### Finding the pressure that gives ZnTe (P6_3mc) its target band gap

The question for ZnTe (P6_3mc) is at which pressure its band gap reaches 2.100 eV, within 0.020 eV. We answer it with RS-DDH calculations in VASP 6.6.1. We did not relax the structures in this step. That had already been done with HSE06. Keep in mind that the calculations can only be done at 0, 1, 2 and 4 GPa.

At 4 GPa, the first result is 2.469 eV.

Too high at the very first setting, which was already at the edge of the range. So the search can only continue on one side, and 2 GPa is the next stop. It returns 2.293 eV.

The straight line through the two most recent runs hits the target around −0.2 GPa. At 0 GPa, the nearest available setting, we get 2.087 eV.

The search ends here, since this is within the tolerance. Total: three runs.